**Finding the biaxial strain in the (0001) plane at which TiS2 (P-3m1) reaches a target mean nearest-neighbour distance**

At which biaxial strain in the (0001) plane does the mean nearest-neighbour distance of TiS2 (P-3m1) reach 2.408 Å, within 0.001 Å? We answer this with PBE+D3(BJ) calculations in VASP. The choice is limited to 0, +1, +2 and +3 %. A run at a setting in between is not possible.

Our first calculation is at +2 %. It yields 2.424 Å. So far the result is too high. Because stretching a crystal usually moves its atoms apart, the next setting is 0 %. It gives 2.408 Å. The result lies within the tolerance of the target value. We stop.